Which strain along [110] under uniaxial stress gives Zn6SeS5 (P-4m2) the wanted mean nearest-neighbour distance?

For Zn6SeS5 (P-4m2), the task is to find the strain along [110] under uniaxial stress at which the mean nearest-neighbour distance comes to 2.3357 Å, give or take 0.0006 Å. The runs were done with PBEsol in the unnamed code. One thing to be aware of is that the setting cannot be varied freely. Runs are possible at 0, +1.5, +3 and +4.5 % and at no other values.

I started at 0 %, which gives 2.3322 Å.

The current result is too low, and stretching a crystal usually moves its atoms apart. Putting those two together, the next setting to try was +3 %. It gave 2.3391 Å.

Drawing a straight line through the last two results puts the target at roughly +1.5 %. The closest setting I could use is +1.5 %, and it gives 2.3354 Å.

That is close enough to 2.3357 Å, so no further runs were needed.

The table below collects all of these runs, in the sequence in which they were carried out.

| strain (%) | mean nearest-neighbour distance (Å) |
|---|---|
| 0 | 2.3322 |
| 3 | 2.3391 |
| 1.5 | 2.3354 |